Goal: among 11 crystals that contain aluminium, find one with a minimum direct gap of 1.1 eV within 0.2 eV. Each candidate is calculated in turn with vdW-DF2 using SIESTA. Prior to these calculations, PBE was used to relax the structures.

The table below lists the mean atomic mass of each candidate, which is already known.

```
candidate    structure  mean atomic mass (u)
YAlIn2N4            Cm                    50
AlGa2N3             R3                    35
Al2SiO5           Pnnm                    20
Al5As3P2           R3m                    42
CsAlH4           I-4m2                    27
AlInO3             R3c                    38
ZnAl4CdO8        F-43m                    30
Al3InSbAs2P       Amm2                    62
Sc2Al3BN6         P3m1                    22
Al3GaSbAs2P       Amm2                    57
Al2GaBAs4           Pm                    54
```

Earlier results for crystals that contain aluminium show that those with a higher mean atomic mass mostly have a smaller minimum direct gap. This guides the choice.

The first candidate is CsAlH4, and its minimum direct gap comes out as 4.7 eV.

Since the result exceeds the target, Al3InSbAs2P follows, with a higher mean atomic mass of 62 u, and yields 0.2 eV.

From the last two results, a straight line points to a mean atomic mass near 55 u. Running Al2GaBAs4, at 54 u, gives 0.6 eV.

Drawing a straight line through the last two points suggests a mean atomic mass of roughly 44 u, so Al5As3P2 (42 u) is next. It gives 2.2 eV.

Linear estimate: a mean atomic mass near 50 u. The closest remaining candidate is YAlIn2N4 at 50 u, which yields 1.1 eV.

With a result matching 1.1 eV, this crystal is the one looked for. It took five runs.